This section describes a search among 11 crystals of space group C2 for a band gap of 2.3 eV, allowing 0.2 eV. Candidates are calculated one at a time with LAK in VASP. The crystal structures used here had been relaxed beforehand with PBEsol.

For every candidate we already know the mean atomic mass, as given in the following table.

```
candidate    mean atomic mass (u)
Al2CdTe2Se2                    83
TiGe2O6                        32
Li6HS2Br                       19
MgZnHg2Se4                    101
Li6HS2Cl                       14
Li6HS2I                        23
Si3GeO8                        24
Al6SbAs2P3                     44
Li4YSbO6                       28
Tl3Cu5O4                       83
HfSiO4                         45
```

Among crystals of space group C2, a higher mean atomic mass mostly goes with a smaller band gap, as earlier results show. This tells us which candidates to try first.

For Li6HS2Cl, the first candidate, the calculation yields 4.0 eV. The result lies above the target, and we therefore turn to a crystal with a higher mean atomic mass: HfSiO4, whose mean atomic mass is 45 u. It gives 4.9 eV. Here the rule of thumb fails, since HfSiO4 lies further from the target than before. Other factors besides the mean atomic mass play a part, and the search continues. We are above the target, so a crystal with a higher mean atomic mass comes next. For MgZnHg2Se4, with 101 u, the value is 1.0 eV. We are below the target, so a crystal with a lower mean atomic mass comes next. For Al2CdTe2Se2, with 83 u, the value is 2.4 eV. This crystal therefore meets the target of 2.3 eV within the tolerance, and the search ends after four runs.